The question is which of 9 crystals of space group P4/mmm has a minimum direct gap of 3.3 eV, within 0.1 eV. The minimum direct gap is calculated one candidate at a time with PBE in VASP.

The table below gives the formation energy of each candidate, taken from earlier calculations.

| candidate | formation energy (eV/atom) |
|---|---|
| KLaZr2O6 | −3.2145 |
| SrZr2PbO6 | −2.8687 |
| CaZr2SnS6 | −1.1244 |
| NaLaPI | −1.2412 |
| Pb6TeSe2S3 | −0.5075 |
| Sc2ZrPbO6 | −2.4987 |
| LaScGa2O6 | −2.3170 |
| La2AlTlO6 | −2.3487 |
| Sr3Zr2HfO9 | −3.3076 |

Earlier results indicate a rule for crystals of space group P4/mmm. Those with a higher formation energy mostly show a smaller minimum direct gap. The search relies on this rule. We start with SrZr2PbO6. The calculation gives 3.1 eV. This is too low. A crystal with a lower formation energy is next: KLaZr2O6, with −3.2145 eV/atom. It gives 3.3 eV. This matches the target of 3.3 eV within the tolerance. It is the crystal that was sought.